## Finding a crystal with a chosen longitudinal speed of sound among crystals of two elements

The task is to find, among 12 crystals of two elements, a crystal whose longitudinal speed of sound is 6.77 km/s within 0.10 km/s. The calculations use EAM in LAMMPS. They are done one candidate at a time.

The mean atomic mass is available for all candidates:

| candidate | structure | mean atomic mass (u) |
|---|---|---|
| Ta8Pt | I4/mmm | 182.52 |
| FeNi2 | P-6m2 | 57.74 |
| W3Mo5 | P2/m | 128.91 |
| Ta3Pt | Pm-3n | 184.48 |
| NiPd3 | C2/c | 94.49 |
| Cu2Pb | I4/mmm | 111.43 |
| Al3Pb | Cu3Au type | 72.04 |
| ZrAg5 | F-43m | 105.10 |
| Ta6W | Fmmm | 181.36 |
| Fe7Co | C2/m | 56.23 |
| Al5Ag2 | R-3m | 50.09 |
| Al5Cu | Pmmn | 33.08 |

Earlier results for crystals of two elements show a trend. Those with a higher mean atomic mass mostly have a lower longitudinal speed of sound. We use this to guide the choice. We start with Ta3Pt. The result is 3.81 km/s. The last result is too low. So the next candidate has a lower mean atomic mass: Al5Cu, at 33.08 u. It gives 6.81 km/s. This is the crystal we wanted. No further candidates are needed.